The question for Cs4PbCl6 (R-3c) is at which biaxial strain in the (11-20) plane its minimum direct gap reaches 4.23 eV, within 0.01 eV. We answer it with PBEsol calculations in SIESTA. Before these calculations, the structures had already been relaxed with PBE. The available settings are -2.4, -1.6, -0.8 and 0 %, and any answer must come from this list.

A first run at -1.6 % yields 4.20 eV. The value is below the target. With only one point we cannot yet see the direction, so the next run was at 0 %, giving 4.29 eV. A straight line through the last two runs reaches the target at about -1.07 %. The nearest setting available is -0.8 %, and it gives 4.25 eV. The target of 4.23 eV lies between the results for -1.6 % and -0.8 %, which are neighbouring settings, but neither result falls within the tolerance. The closest is -0.8 %, at 4.25 eV. A straight line between the two results reaches the target at about -1.12 %.